The question is which of 10 elemental crystals has a density of states near the Fermi level of 0.297 states/eV per atom, within 0.070 states/eV per atom. The density of states near the Fermi level is calculated with rVV10 in VASP, one candidate at a time. Earlier calculations give the volume per atom of each candidate, as listed in the table below.

\begin{tabular}{lrr}
\hline
candidate & structure & volume per atom (Å³) \\
\hline
Al & hcp & 16.48 \\
Fe & fcc & 10.73 \\
Tc & fcc & 14.88 \\
Sn & diamond & 37.43 \\
Pd & fcc & 15.76 \\
Re & fcc & 15.42 \\
K & bcc & 67.76 \\
Ag & hcp & 18.20 \\
Pt & fcc & 16.28 \\
W & bcc & 16.53 \\
\hline
\end{tabular}

Earlier results for elemental crystals show that those with a larger volume per atom mostly have a lower density of states near the Fermi level. The choice of candidate follows this rule.

Starting with Re, the result is 0.883 states/eV per atom. Too high. Moving to a larger volume per atom, the next candidate is Sn (37.43 Å³), which gives 0.117 states/eV per atom. Since the result is too low, Ag is taken next, with its smaller volume per atom of 18.20 Å³. It gives 0.294 states/eV per atom. This crystal is therefore the one sought, found after three runs.